Goal: find, among 8 crystals that contain zirconium, a crystal whose bulk modulus is 239 GPa within 3 GPa. Calculations use PBE in VASP, one candidate at a time. Previous calculations give these volumes per atom for the candidates.

```
candidate   structure  volume per atom (Å³)
YbZrSi2          Amm2                19.895
ZrV3            Fm-3m                15.613
ZrSnTe         P4/nmm                24.711
ZrSi5N8          R-3m                 9.419
CaZrS3            R32                24.077
ZrIrP2         P4/nmm                16.117
Zr3Al      Cu3Au type                21.025
ZrBe5          P6/mmm                10.395
```

For crystals that contain zirconium, past results show a larger volume per atom usually together with a lower bulk modulus. Candidates are picked accordingly. The search starts with ZrV3, whose bulk modulus comes out at 144 GPa. Since this falls short, a candidate with a smaller volume per atom is chosen: ZrSi5N8 (9.419 Å³), which returns 239 GPa. Found it. This crystal meets the tolerance after two runs.